## The band gap of crystals of four elements and a search for a target value

We have 10 crystals of four elements to choose from. We want one with a band gap of 2.342 eV, give or take 0.100 eV. Each candidate is calculated in turn with PBEsol in CP2K 2026.2. Before these calculations, the structures had been relaxed with r2SCAN. For each candidate we already know the mean atomic mass. The table lists it.

```
candidate           mean atomic mass (u)
HfVW2O8 (C222)                      60.4
Rb8SiGeO8 (P1)                      50.7
ZrHfNb2O8 (Amm2)                    48.6
Ba2HfRuO6 (Fm-3m)                   65.0
Zr2NbCN2 (Imm2)                     52.6
Rb2Au2I5Cl (Cm)                    123.5
BaAl2SnO6 (I-42m)                   40.6
Zr2GeSnO8 (I-4)                     41.8
YSc2In2N5 (Immm)                    47.8
Ca2ZrTiO6 (P4/mmm)                  31.5
```

Earlier results for crystals of four elements link the two properties the opposite way: a higher mean atomic mass mostly comes with a smaller band gap. This holds for crystals of four elements, and we use it to guide the choice. The first candidate is BaAl2SnO6. Its band gap comes out as 0.900 eV. The result is too low. We move to a lower mean atomic mass and take Ca2ZrTiO6 (31.5 u). It gives 2.335 eV. It meets the target within the tolerance. We have found our crystal.